For LiGaTe2 (R3m), the lattice parameter c is to be brought to 21.5373 Å, within 0.0020 Å, by varying the share of Li replaced by Hg. Calculations with r2SCAN+rVV10 in the unnamed code supply the values. Only the settings 0, 7.69, 14.29 and 25 % can be computed.

Run one is made at 14.29 % and gives 21.4873 Å. A second point is needed, as the first is too low and says nothing about the trend. At 7.69 % the value is 21.5319 Å.

The direction was right and the step too short. At 0 %, further on, the value is 21.5360 Å. The search ends here, after three runs. The result is within the tolerance.

The following table summarises each run in turn, from first to last.

| share replaced (%) | c (Å) |
|---|---|
| 14.29 | 21.4873 |
| 7.69 | 21.5319 |
| 0 | 21.5360 |